Which of 9 crystals that contain titanium has a density of 5.60 g/cm³, within 0.20 g/cm³? The density is calculated for one candidate at a time with LDA in VASP 6.6.1. We already know the mean atomic mass of each candidate. These values are listed here.

| candidate | structure | mean atomic mass (u) |
|---|---|---|
| TiRuO3 | R3c | 39 |
| Ti3Hg | Cu3Au type | 86 |
| Sr3ZrTi2O9 | P-3m1 | 40 |
| Sr2TiMnS6 | Fm-3m | 47 |
| TiW2 | CdI2 type | 139 |
| Hf3TiMo2N6 | P-62m | 72 |
| ZrTi2Pb3O9 | Pmm2 | 64 |
| Ti5CN4 | R-3m | 31 |
| TiTaP2 | P4/mmm | 73 |

The choice is guided by earlier results for crystals that contain titanium. In these, the crystals with a higher mean atomic mass mostly also have a higher density. We start with Hf3TiMo2N6, which gives 11.61 g/cm³. The value exceeds the target, so a crystal with a lower mean atomic mass comes next. For Ti5CN4, with 31 u, the result is 5.53 g/cm³. The value is within the tolerance. This crystal is therefore the one sought, and the search ends after two runs.